Selecting from films that contain boron by work function

The task is to find which of 17 films that contain boron has a work function of 4.33 eV, within 0.06 eV. The work function is calculated for one candidate at a time with PBEsol in GPAW.

We start from the mean nearest-neighbour distance of the candidates, taken from earlier calculations and collected in the table below.

<table>
<tr><th>candidate</th><th>crystal structure</th><th>film</th><th>mean nearest-neighbour distance (Å)</th></tr>
<tr><td>ReB2(10-10)</td><td>P6_3/mmc</td><td>5.0 Å</td><td>1.8639</td></tr>
<tr><td>ScTaB2(110)</td><td>Pmn2_1</td><td>8.4 Å</td><td>2.0669</td></tr>
<tr><td>RuB2(100)</td><td>Pmmn</td><td>4.3 Å</td><td>1.8606</td></tr>
<tr><td>FeB2(100)</td><td>Pnma</td><td>9.6 Å</td><td>1.8041</td></tr>
<tr><td>TiB(001)</td><td>Pnma</td><td>4.5 Å</td><td>1.9602</td></tr>
<tr><td>CaGeBP(100)</td><td>P4/nmm</td><td>8.0 Å</td><td>2.1892</td></tr>
<tr><td>AlFe2B2(100)</td><td>Cmmm</td><td>7.2 Å</td><td>1.9813</td></tr>
<tr><td>MoB(001)</td><td>Cmcm</td><td>7.7 Å</td><td>2.0309</td></tr>
<tr><td>CoWB(001)</td><td>Pnma</td><td>6.6 Å</td><td>2.1234</td></tr>
<tr><td>Fe3Ni5Pd2B10(010)</td><td>–</td><td>7 Å, Pd at the surface</td><td>1.9174</td></tr>
<tr><td>Lu2Y5B14(11-20)</td><td>–</td><td>12 Å, Lu at the surface</td><td>2.0599</td></tr>
<tr><td>Ta2MnB6(11-20)</td><td>–</td><td>9 Å, Mn at the surface</td><td>1.9411</td></tr>
<tr><td>FeCoB(010)</td><td>Ima2</td><td>10.0 Å</td><td>2.0394</td></tr>
<tr><td>FeNiB2(010)</td><td>Pmc2_1</td><td>3.9 Å</td><td>1.8603</td></tr>
<tr><td>AlB2(10-11)</td><td>P6/mmm</td><td>14.2 Å</td><td>1.9105</td></tr>
<tr><td>TaNb2B6(11-20)</td><td>–</td><td>9 Å, Ta at the surface</td><td>1.9804</td></tr>
<tr><td>CaB6(110)</td><td>Pm-3m</td><td>11.7 Å</td><td>1.8474</td></tr>
</table>

The search is guided by a trend seen in earlier results for films that contain boron. Those with a larger mean nearest-neighbour distance mostly have a smaller work function.

The first candidate is Ta2MnB6(11-20), and its work function comes out as 5.39 eV. Since the value is too high, we pick CoWB(001), whose mean nearest-neighbour distance is larger at 2.1234 Å. The calculation gives 4.34 eV. That settles it after two runs: this crystal is the one we were looking for.